Suppose we want the maximum gap near the Fermi level of Na2SiO3 (Cmc2_1) to be 3.2 eV, within 0.1 eV. At which share of Na replaced by Zn does this happen? We find out through calculations with PBE, run in GPAW. For these calculations we started from crystal structures that had been relaxed with PBEsol. Only 0, 8.33, 12.5 and 25 % are available as settings for the runs, and any answer must be chosen from among them.

The first run is made at 25 % and gives a value of 2.5 eV.

Since the first run sat at the edge of the available settings and its value was too low, all remaining candidates lie on one side. Of these, 12.5 % comes next, and it gives 2.9 eV.

From a linear estimate based on the latest two runs, the target should be reached at about 3.1 %. We choose 0 % as the nearest setting and obtain 4.0 eV.

A straight line through the last two runs reaches the target at about 9.1 %. The nearest setting available is 8.33 %, and it gives 3.2 eV.

This is close enough to 3.2 eV to count as a match, so no further runs are needed. In total we made four runs.